### In search of the right share of S replaced by Te: the density of WS2 (R3m)

At which share of S replaced by Te does the density of WS2 (R3m) come to 7.958 g/cm³, within 0.090 g/cm³? I tried to answer this with rev-vdW-DF2 calculations in VASP 6.6.1. Only the following settings could be computed: 0, 16.7, 50, 83.3 and 100 %.

I began with 0 %, which gives 7.643 g/cm³. Because I had started at an extreme setting and fallen short, there was only one direction left to go. I moved to 16.7 % and obtained 7.977 g/cm³. This falls within the tolerance, and I stopped there. By interpolation between the runs, 7.958 g/cm³ itself lies at about 15.7 %.